Looking for a formation energy of -2.616 eV/atom within 0.100 eV/atom among 12 crystals that contain tantalum, calculating one candidate at a time with PBEsol in VASP 6.6.1.

The table below gives the mean nearest-neighbour distance of each candidate, taken from earlier calculations.

<table>
<tr><th>candidate</th><th>structure</th><th>mean nearest-neighbour distance (Å)</th></tr>
<tr><td>TaNbV2O8</td><td>Pmm2</td><td>1.8594</td></tr>
<tr><td>CaTa2PbO6</td><td>I-42m</td><td>2.1313</td></tr>
<tr><td>TaAl5CuMo</td><td>P4/mmm</td><td>2.6732</td></tr>
<tr><td>ZrTaMoSi6</td><td>P2</td><td>2.5573</td></tr>
<tr><td>Ti2TaNbRu4</td><td>P4/mmm</td><td>2.6771</td></tr>
<tr><td>TaC</td><td>P6_3/mmc</td><td>2.1260</td></tr>
<tr><td>Ba2Sr3Ta2Nb2O15</td><td>P3m1</td><td>2.0672</td></tr>
<tr><td>TaInSi2O8</td><td>I-4m2</td><td>1.7120</td></tr>
<tr><td>TaSbS5</td><td>P2/m</td><td>2.4291</td></tr>
<tr><td>TaWMo4</td><td>Cmme</td><td>2.7056</td></tr>
<tr><td>TaNi2Pb</td><td>Heusler</td><td>2.6846</td></tr>
<tr><td>TaNbS5</td><td>Immm</td><td>2.3708</td></tr>
</table>

For crystals that contain tantalum, past results show mean nearest-neighbour distance and formation energy mostly rising together: a larger mean nearest-neighbour distance, a higher formation energy. That steers the search.

Starting with TaC: -0.442 eV/atom. The last result is above the target, so the search moves to a smaller mean nearest-neighbour distance. TaInSi2O8, with 1.7120 Å, gives -2.606 eV/atom. So this crystal is the one the search was after. Done after two runs.